**The change in volume per atom of point defects in crystals that contain molybdenum: a search for a wanted value**

Here we search 11 point defects in crystals that contain molybdenum for a change in volume per atom of 2.946 %, allowing 0.200 %. The calculations use PBE+D3(BJ) in GPAW and treat one candidate at a time. For reference, we list the distance to the site's neighbours of each candidate. These values come from earlier calculations.

| candidate | crystal structure | defect | mean distance to neighbours (Å) |
|---|---|---|---|
| WMoSe4 | P-6m2 | S-doped, cell of 24 atoms | 2.40 |
| Mo4TeS7 | Pm | 25% Fe | 2.40 |
| W3MoSe6S2 | P3m1 | I-doped, cell of 36 atoms | 2.78 |
| WMo3Se2S6 | Pm | 8.33% Bi | 2.87 |
| MoSnS4 | P-6m2 | Se-doped, cell of 24 atoms | 2.57 |
| WMoS4 | R3m | In-doped, cell of 24 atoms | 2.54 |
| Mo4Se5S3 | P3m1 | Sb-doped, cell of 36 atoms | 2.73 |
| WMo3TeSe7 | Cm | S-doped, cell of 24 atoms | 2.41 |
| NbMo3Se8 | Imm2 | W-doped, cell of 24 atoms | 2.54 |
| WMo3Te4S4 | Pm | 25% P | 2.42 |
| Mo2TeS3 | P3m1 | As-doped, cell of 24 atoms | 2.58 |

Earlier results for point defects in crystals that contain molybdenum show that those with a larger distance to the site's neighbours mostly have a larger change in volume per atom. We use this to guide the choice of candidates.

For WMo3Te4S4 with 25% P, the first crystal we calculate, the change in volume per atom is -1.907 %. That lies below the target, so we look for a larger distance to the site's neighbours. The choice is I-doped W3MoSe6S2, whose distance to the site's neighbours is 2.78 Å, and the result is 2.059 %. The last two results give a linear estimate. The target should lie at a distance to the site's neighbours of about 2.86 Å. Among those left, WMo3Se2S6 with 8.33% Bi is closest at 2.87 Å. It yields 2.867 %. That matches the target of 2.946 %, so this is the crystal we wanted, and the search is complete after three runs.